Which biaxial strain in the (100) plane brings the density of Pb3O4 (Pbam) to 10.045 g/cm³? We accept results within 0.020 g/cm³. Each run is done with VASP at the PBEsol level. The list of possible settings is fixed: -1.5, -0.75, 0, +0.75 and +1.5 %. Runs at other settings are not possible.

At 0 %, the first calculation gives 9.827 g/cm³.

The last result is too low. The relevant physics is that stretching a crystal usually lowers its density. −0.75 % lies on the side this suggests. Its result is 9.933 g/cm³.

A linear estimate from the last two points puts the target near −1.54 %. We run −1.5 %, the closest setting. It gives 10.042 g/cm³.

That is within the tolerance of the target. The search ends here.